Screening crystals that contain tantalum for a target longitudinal speed of sound

Which of 15 crystals that contain tantalum has a longitudinal speed of sound of 7.03 km/s, within 0.20 km/s? Calculations in UPET 0.3.1 with PET-MAD-S 1.6 answer this, one candidate after another. The following table lists the mean nearest-neighbour distance of the candidates. Each value is taken from earlier calculations.

| candidate | mean nearest-neighbour distance (Å) |
|---|---|
| Ti2TaGe6 (C222) | 2.6391 |
| TaNbAsP (Pm) | 2.5496 |
| HfTaC2 (Pm) | 2.2559 |
| ZrHfTaSi (Pm) | 2.6905 |
| Ta2VN3 (P-6m2) | 2.1654 |
| Ta2NbN3 (P-6m2) | 2.2163 |
| TaW (Cmmm) | 2.7959 |
| TaNbC2 (P3m1) | 2.2316 |
| TaNb4VN6 (P-62m) | 2.1952 |
| TaNbC2 (Pm) | 2.2236 |
| TaW (CsCl type) | 2.7975 |
| TaNbPd2 (Pccm) | 2.6983 |
| TaNbC2 (Fd-3m) | 2.2298 |
| TaNb2VN4 (P3m1) | 2.1808 |
| HfTaSiC (R3m) | 2.3383 |

Within crystals that contain tantalum, crystals with a larger mean nearest-neighbour distance mostly show a lower longitudinal speed of sound. This comes from earlier results. It guides which candidate we try. The search begins with ZrHfTaSi, which gives 4.32 km/s. The value is too low. We therefore choose a crystal with a smaller mean nearest-neighbour distance. That crystal is Ta2VN3, with 2.1654 Å. It gives 7.02 km/s. This value is close enough to 7.03 km/s. The search is complete after two runs.